This search looks among 11 crystals that contain gallium for a mean nearest-neighbour distance of 1.7073 Å, within 0.0400 Å, calculating one candidate at a time with rev-vdW-DF2 in CP2K. The mean atomic mass of each candidate is already known and is listed below.

| candidate | mean atomic mass (u) |
|---|---|
| Ga3B3AsN5 (P3m1) | 32 |
| Sc2GaN3 (I4/mmm) | 34 |
| AlGaCu2S4 (I-4) | 44 |
| GaGe2SbS5 (P3m1) | 55 |
| LaGa3Rh (I4mm) | 90 |
| ScGaN2 (R-3m) | 36 |
| GaB5As3P3 (P3m1) | 37 |
| GaCuCl4 (Cmmm) | 46 |
| CaGa2 (R-3m) | 60 |
| Al3Ga2B3N8 (Pm) | 23 |
| GaIn2Sb3 (Imm2) | 111 |

Earlier results for crystals that contain gallium show that those with a higher mean atomic mass mostly have a larger mean nearest-neighbour distance, and this guides the choice.

1. GaB5As3P3 is the first candidate. Its mean nearest-neighbour distance is 2.0509 Å.
2. Since the result is too high, Al3Ga2B3N8 is chosen for its lower mean atomic mass (23 u). It gives 1.7128 Å.

The search is complete, since this crystal's result is within the tolerance.